# Screening of crystals that contain scandium for a target effective electron mass

Calculations with AM05 in VASP 6.6.1 are performed on one candidate at a time to find which of 11 crystals that contain scandium has an effective electron mass of 1.0 mₑ, within 0.1 mₑ.

Values of the band gap are available from earlier calculations for all candidates and are collected in the table below.

```
candidate           band gap (eV)
ScTaGe2O6 (Fm-3m)            1.65
Sc3GaN4 (P-43m)              1.99
ScH2F (P4/mmm)               2.06
ScAlInN3 (P3m1)              1.61
ScAl2GaN4 (P4/mmm)           0.67
LuScV2O8 (I-4m2)             2.67
ScGaCu2O4 (P-3m1)            1.08
ScPS4 (I-4)                  1.50
YScAl2N4 (P4/mmm)            0.36
Sc2AlN3 (P3m1)               2.61
Sc2AlIn2N5 (R-3m)            1.32
```

In earlier results for crystals that contain scandium, crystals with a larger band gap were mostly found to have a larger effective electron mass, and this was taken into account in choosing the next candidate. Calculation of ScAlInN3 as the first candidate yields 0.5 mₑ. This result is too low, so a crystal with a larger band gap is taken next: Sc2AlN3, with a band gap of 2.61 eV. It gives 1.5 mₑ. A straight-line estimate through the latest two results gives a band gap of about 2.11 eV. Of the candidates not yet calculated, ScH2F lies nearest, at 2.06 eV, and yields 1.0 mₑ. The target of 1.0 mₑ is reached within the tolerance, and the search was completed after three runs with this crystal.